### Finding the strain along [110] under uniaxial stress at which WO3 (P4/nmm) reaches a given mean nearest-neighbour distance

The problem is to find the strain along [110] under uniaxial stress at which the mean nearest-neighbour distance of WO3 (P4/nmm) reaches 1.8362 Å, within 0.0009 Å. Calculations with PBE in CP2K 2026.2 are used to answer it. Runs may be carried out at 0, +1, +2 and +3 %, and at no other settings.

A first calculation at 0 % gives a value of 1.8239 Å.

As the value found so far is too low and stretching a crystal usually moves its atoms apart, the search continues with +2 %. The result at this setting is 1.8356 Å. This value is close enough to 1.8362 Å, and the search is complete after two runs.